Among 14 crystals of space group P6/mmm, one with an elastic constant C11 of 109.3 GPa within 20.0 GPa is sought. Candidates are calculated one after another using SevenNet-0 in SevenNet 0.13.0.

Earlier calculations give the volume per atom of each candidate, as listed in the following table.

| candidate | volume per atom (Å³) |
|---|---|
| ScTi6Sn6 | 20.892 |
| SrScCu10 | 14.989 |
| NbFe6Si6 | 11.829 |
| CrB2 | 7.668 |
| ThCu2H2 | 12.375 |
| TaCo6Ge6 | 13.065 |
| LiGa2 | 16.902 |
| MoB2 | 8.893 |
| TaB2 | 9.258 |
| SrPt6B2 | 17.286 |
| TiB2 | 8.591 |
| NaPt3C | 15.018 |
| InBi2 | 31.336 |
| SrLaCu10 | 15.888 |

Earlier results for crystals of space group P6/mmm show that those with a larger volume per atom mostly have a lower elastic constant C11. This trend guides the choice of candidates.

1. The search begins with NbFe6Si6, whose elastic constant C11 comes out as 287.8 GPa.
2. The value lies above the target. The search therefore moves to SrPt6B2, with a larger volume per atom of 17.286 Å³, and obtains 206.2 GPa.
3. Since the result is too high, ScTi6Sn6 is chosen next for its larger volume per atom (20.892 Å³). Its calculation yields 108.8 GPa.

With its result inside the tolerance, this crystal is the one sought, and no further candidates are examined.